## GaS (P6_3/mmc): adjusting biaxial strain in the (0001) plane to reach a set mean nearest-neighbour distance

To find the biaxial strain in the (0001) plane at which the mean nearest-neighbour distance of GaS (P6_3/mmc) comes to 2.331 Å within 0.001 Å, we ran MACE-MPA-0+D3(BJ) calculations in MACE. Runs were only possible at -2.25, -1.5, -0.75 and 0 %.

A first run was made at 0 % and gave 2.339 Å. Because stretching a crystal usually moves its atoms apart and the last result was too high, the next setting followed directly: -0.75 %. Its run gave 2.331 Å. That met the target: -0.75 %, with 2.331 Å, after two runs.